Selecting among crystals of three elements by effective electron mass

The task is to find, among 14 crystals of three elements, a crystal with an effective electron mass of 0.25 mₑ. The tolerance is 0.02 mₑ. The calculations use AM05 in Quantum ESPRESSO 7.5, one candidate at a time. All structures had already been relaxed with r2SCAN. This is a different method from the one used for the values.

For each candidate, earlier calculations provide the band gap. The table collects these values.

| candidate | structure | band gap (eV) |
|---|---|---|
| GaBP2 | P-4m2 | 0.319 |
| Na3YF6 | Fm-3m | 5.439 |
| Na3GaF6 | Fm-3m | 5.666 |
| Ga2BN3 | R3 | 2.574 |
| CsNbO3 | Amm2 | 3.732 |
| Na3BN2 | P2_1/c | 1.829 |
| MnCdSe2 | Cm | 0.827 |
| Na3InF6 | Fm-3m | 4.950 |
| Na3ScF6 | Fm-3m | 5.866 |
| LaTeCl | P4/nmm | 0.567 |
| CaZn2O3 | P3m1 | 1.216 |
| HfGeO4 | R-3m | 1.635 |
| La2Se2S | P-3m1 | 1.757 |
| Na3TlF6 | Fm-3m | 3.531 |

For crystals of three elements, earlier results link band gap and effective electron mass. When the band gap is larger, the effective electron mass is mostly larger as well. This guides the search.

1. The first crystal tried is Na3YF6. The result is 0.60 mₑ.
2. This is above the target. A smaller band gap should help. Na3TlF6 has a band gap of 3.531 eV, and its result is 0.64 mₑ.
3. The result for Na3TlF6 moved away from the target. This goes against the rule of thumb. So the band gap is not all that counts. The search goes on. Since the result is too high, the next candidate has a smaller band gap. It is CaZn2O3, whose band gap is 1.216 eV. The calculation gives 0.23 mₑ.

The result lies within the tolerance. So this is the crystal sought.